## A target bulk modulus among crystals that contain zinc

Of 10 crystals that contain zinc, one is sought whose bulk modulus is 135.57 GPa, within 3.00 GPa. Runs use PBEsol in SIESTA, one candidate after another. Values of mean nearest-neighbour distance for the candidates come from earlier calculations and are given below.

```
candidate              mean nearest-neighbour distance (Å)
LiZnSb (half-Heusler)                                 2.72
K4ZnAsP (R3m)                                         2.85
LaZn (CsCl type)                                      3.19
Sr4MgZnN4 (Cmmm)                                      2.17
Li4Zn4SbP3 (P-43m)                                    2.51
ZnHgSe2 (Cm)                                          2.51
Zn2PbBi (Pm)                                          2.79
Zn2Cd3TeS4 (I-4m2)                                    2.46
MgZn2CdO4 (P3m1)                                      1.99
ZnIn2O4 (spinel)                                      2.08
```

Earlier results for crystals that contain zinc show that those with a larger mean nearest-neighbour distance mostly have a lower bulk modulus. This guides the choice here, though the rule is drawn from crystals that contain zinc only.

The search starts with Sr4MgZnN4, whose bulk modulus comes out at 70.77 GPa. Too low. The next candidate should have a smaller mean nearest-neighbour distance, so MgZn2CdO4 (1.99 Å) is tried. It gives 134.07 GPa. That result meets the target of 135.57 GPa, and the search stops after two runs.